# Picking out one of the crystals of two elements by its maximum zone-centre phonon frequency without LO shift

The question is which of 11 crystals of two elements has a maximum zone-centre phonon frequency without LO shift of 434 cm⁻¹, within 10 cm⁻¹. The maximum zone-centre phonon frequency without LO shift is calculated for one candidate at a time with r2SCAN in VASP.

The mean atomic mass is already known for every candidate and is listed below.

| candidate | structure | mean atomic mass (u) |
|---|---|---|
| PtRu3 | Cu3Au type | 124.6 |
| CaSi2 | CdI2 type | 32.1 |
| HgS | P6_3mc | 116.3 |
| GaCo | CsCl type | 64.3 |
| Cu2S | P4_32_12 | 53.1 |
| PbS | NiAs type | 119.6 |
| TaW3 | Cu3Au type | 183.1 |
| NbRh3 | Cu3Au type | 100.4 |
| CaBr2 | Pnnm | 66.6 |
| CaN2 | I4/mmm | 22.7 |
| SrGa2 | P6/mmm | 75.7 |

Since earlier results for crystals of two elements show that a higher mean atomic mass mostly comes with a lower maximum zone-centre phonon frequency without LO shift, that relation is used to decide which candidate to try.

1. GaCo was calculated first and gives a maximum zone-centre phonon frequency without LO shift of 244 cm⁻¹.
2. Being too low, this calls for a candidate with a mean atomic mass that is lower. Cu2S, at 53.1 u, gives 323 cm⁻¹.
3. The last two results, joined by a straight line, suggest a mean atomic mass of about 37.4 u. That makes CaSi2 the next choice, with 32.1 u, and it returns 438 cm⁻¹.

This is the one we were after, which ends the search after three runs.